Finding a crystal with a chosen longitudinal speed of sound among crystals that contain mercury

Which of these 11 crystals that contain mercury has a longitudinal speed of sound of 3.1 km/s, within 0.1 km/s? The longitudinal speed of sound is calculated for one candidate at a time with PET-OMAD-S in UPET 0.3.1.

Earlier calculations give the mean nearest-neighbour distance for each candidate:

```json
[
  {"candidate": "ZnCd2HgSe4", "structure": "P-4m2", "mean nearest-neighbour distance (Å)": 2.5700},
  {"candidate": "CdHgS2", "structure": "P6_3mc", "mean nearest-neighbour distance (Å)": 2.5302},
  {"candidate": "CdHgAs2P2", "structure": "C2", "mean nearest-neighbour distance (Å)": 2.4148},
  {"candidate": "Cd3HgSe4", "structure": "P-43m", "mean nearest-neighbour distance (Å)": 2.6367},
  {"candidate": "KLiHgTe2", "structure": "I-4m2", "mean nearest-neighbour distance (Å)": 3.0283},
  {"candidate": "Cu2HgI4", "structure": "P-42m", "mean nearest-neighbour distance (Å)": 2.6172},
  {"candidate": "Zn3Hg2SeS4", "structure": "R3m", "mean nearest-neighbour distance (Å)": 2.3672},
  {"candidate": "Cd2HgSe3", "structure": "I-4m2", "mean nearest-neighbour distance (Å)": 2.6373},
  {"candidate": "ZnCd2HgSe2S2", "structure": "R3m", "mean nearest-neighbour distance (Å)": 2.4786},
  {"candidate": "HfCu2HgSeS3", "structure": "Cm", "mean nearest-neighbour distance (Å)": 2.3384},
  {"candidate": "Hg5Se4S", "structure": "R3m", "mean nearest-neighbour distance (Å)": 2.6197}
]
```

The choice is guided by earlier results for crystals that contain mercury. There, crystals with a larger mean nearest-neighbour distance mostly had a lower longitudinal speed of sound. Candidate one is ZnCd2HgSe4, which gives 3.5 km/s. That is above the target. A crystal with a larger mean nearest-neighbour distance should help, so Cd2HgSe3 (2.6373 Å) is next, giving 3.3 km/s. Since the result is too high, we turn to KLiHgTe2, which has a larger mean nearest-neighbour distance (3.0283 Å). It gives 2.3 km/s. The search stops here without a match. Going by the results so far and the rule behind the search, the crystal we want should have a mean nearest-neighbour distance between 2.6373 Å and 3.0283 Å, but none of the untried candidates falls in that range. The closest result was for Cd2HgSe3, at 3.3 km/s.